For Sc2Ge2Te5 (P-3m1), we look for the biaxial strain in the (11-20) plane at which the in-plane stress equals 0.7 GPa within a tolerance of 0.1 GPa. The answer is found by running rev-vdW-DF2 calculations in VASP at several settings. Because runs are possible only at -1, -0.5, +0.5 and +1 %, any setting outside this list lies beyond what the data set can address.

The initial run is made at -0.5 % and gives -0.4 GPa. The value so far was too low, and since more stretching needs more tensile stress, the search moved to +1 %, which gave 0.7 GPa. This meets the target of 0.7 GPa within the tolerance, and the search stopped after two runs in total.